Which of the crystals of space group Pmm2 that contain oxygen has the wanted maximum atomic spin moment

Here the target is a maximum atomic spin moment of 2.14 μB, within 0.08 μB. There are 12 crystals of space group Pmm2 that contain oxygen to choose from. We work through them one at a time with PBE+U in VASP. Earlier calculations give the volume per atom of each candidate. They are listed below.

| candidate | volume per atom (Å³) |
|---|---|
| Fe9Ni3O16 | 11.14 |
| Cr3Fe9O16 | 11.40 |
| MnCr8Ni3O16 | 10.93 |
| ZrMn4Pb5O15 | 13.21 |
| ZrCrPb2O6 | 13.90 |
| Sr3Cr2InO8 | 13.34 |
| BaFe7O9 | 12.12 |
| HfMn2CrO6 | 13.05 |
| Mn3Fe9O16 | 11.51 |
| Ti3Mn2Pb5O15 | 13.49 |
| ZnFe8Ni3O16 | 11.08 |
| V3CdFe8O16 | 11.67 |

Earlier work on crystals of space group Pmm2 that contain oxygen helps here. In those crystals, the maximum atomic spin moment mostly falls as the volume per atom rises. So we pick candidates accordingly.

First up is Cr3Fe9O16, with a result of 4.28 μB.

Too high. The next candidate should have a larger volume per atom. We take ZrCrPb2O6 (13.90 Å³), which gives 2.11 μB.

So this crystal is the one sought. We stop here.